Calculations with PBE+D3(BJ) in GPAW, done one candidate at a time, are used to find which of 11 crystals of space group Cm that contain chlorine has a formation energy of -1.0384 eV/atom within 0.0300 eV/atom. Earlier calculations give the mean nearest-neighbour distance of each candidate, as listed below.

| candidate | mean nearest-neighbour distance (Å) |
|---|---|
| GaCuBr2Cl2 | 2.42 |
| VInN2Cl2 | 2.07 |
| AsPN2Cl4 | 1.87 |
| Br2Cl3F3 | 2.05 |
| ScCuBr2Cl2 | 2.50 |
| TaMoAs2Cl2 | 2.48 |
| Nb2Br5Cl3 | 2.48 |
| CuBrCl | 2.33 |
| AlCuBr2Cl2 | 2.41 |
| NbBr2Cl2 | 2.44 |
| NbWN2Cl2 | 2.18 |

Among crystals of space group Cm that contain chlorine, a larger mean nearest-neighbour distance has mostly gone with a lower formation energy in earlier results, and the search uses this to choose.

Nb2Br5Cl3 comes first. Its formation energy is -1.2308 eV/atom. With the result too low, AlCuBr2Cl2 is chosen for its smaller mean nearest-neighbour distance of 2.41 Å. It returns -1.0489 eV/atom. This crystal matches the target of -1.0384 eV/atom and is the one that was looked for. The search ends after two runs.